We search 10 crystals that contain indium for a transverse speed of sound of 3.569 km/s, within 0.060 km/s, running HSE06 in the unnamed plane-wave code for one candidate at a time. The mean atomic masses of all candidates are available beforehand and listed here:

| candidate | mean atomic mass (u) |
|---|---|
| In2Ni (P4/mmm) | 96.1 |
| In2Rh (antifluorite) | 110.8 |
| InCuSn (half-Heusler) | 99.0 |
| InCuO2 (R-3m) | 52.6 |
| InNi4Ge3 (Im-3m) | 70.9 |
| In2Ru (P4/mmm) | 110.2 |
| InNiSn (I4/mmm) | 97.4 |
| InIrO4 (I4_1md) | 61.8 |
| In3BN4 (P-43m) | 51.4 |
| TaNbIn2O8 (P2) | 52.6 |

Earlier results for crystals that contain indium show that those with a higher mean atomic mass mostly have a lower transverse speed of sound. We use this to guide the choice. The first candidate is InCuSn, with a transverse speed of sound of 1.815 km/s. The result is below the target, which points to a crystal with a lower mean atomic mass. For In3BN4, with a mean atomic mass of 51.4 u, the value obtained is 3.587 km/s. This is the crystal we were looking for, so the search ends here.